For BaZnAsF (P4/nmm), the aim is a mean nearest-neighbour distance of 2.582 Å, within 0.002 Å, by adjusting the strain along [100] under uniaxial stress. Each run is calculated with PBEsol in the unnamed plane-wave code. No settings other than -2.4, -1.6, -0.8 and 0 % were accessible to the calculations.

At -0.8 %, the first run yields 2.579 Å.

Since stretching a crystal usually moves its atoms apart and the present value is too low, 0 % is the natural next setting. It yields 2.587 Å. The target of 2.582 Å lies between the results for the neighbouring settings -0.8 % and 0 %, yet neither comes within the tolerance. The closer is -0.8 %, with 2.579 Å, and a straight line between the two results reaches the target at about -0.50 %.